### Films with (110) faces that contain ruthenium screened by surface energy

Task: among 12 films with (110) faces that contain ruthenium, find one whose surface energy is 2.594 J/m², within 0.050 J/m². The surface energy comes from r2SCAN calculations in VASP, done one at a time.

Known values of the mean nearest-neighbour distance, from earlier calculations, are listed for each candidate below.

```
candidate     crystal structure    film  mean nearest-neighbour distance (Å)
TiTaRu2(110)             P4/mmm   8.7 Å                                 2.62
Ta3Ru(110)               P4/mmm   4.5 Å                                 2.60
ZnRu2Ge(110)             P4/mmm   6.3 Å                                 2.54
TiRuTe(110)        half-Heusler   4.3 Å                                 2.38
TaNbRu2(110)             P4/mmm  10.7 Å                                 2.65
AlCuRu(110)        half-Heusler   6.0 Å                                 2.42
TiAlRu2(110)             P4/mmm   8.5 Å                                 2.58
TiNbRu2(110)            Heusler   4.4 Å                                 2.55
Al3Ru2(110)              I4/mmm   8.7 Å                                 2.52
TiRu2Sn(110)            Heusler   4.4 Å                                 2.50
NbAlRu2(110)            Heusler   8.7 Å                                 2.59
HfRu(110)             CsCl type   9.1 Å                                 2.72
```

The search relies on a trend seen in earlier results for films with (110) faces that contain ruthenium. Those with a larger mean nearest-neighbour distance mostly have a higher surface energy.

1. The first calculation, for Ta3Ru(110), gives 2.777 J/m².
2. The result is above the target. A crystal with a smaller mean nearest-neighbour distance is next, TiNbRu2(110) at 2.55 Å, and it gives 2.241 J/m².
3. A straight line through the last two results puts the target at a mean nearest-neighbour distance of about 2.58 Å. Of the remaining candidates, TiAlRu2(110) comes nearest, with 2.58 Å, and gives 2.586 J/m².

This is the crystal the search was aiming for.